# Finding the share of Pt replaced by Mn that gives AlPt (P2_13) the wanted lattice parameter a

The aim here is to find the share of Pt replaced by Mn at which AlPt (P2_13) has a lattice parameter a of 4.8703 Å, to within 0.0020 Å, using HSE06 in the unnamed code. Runs can be carried out at 0, 3.12, 6.25 and 12.5 % but not in between or beyond these settings.

At 3.12 %, the starting point, the result is 4.8789 Å. Since the result is too high and the direction is not yet known, a second run at 0 % is needed. It yields 4.8715 Å. That is within the tolerance, so the search stops here.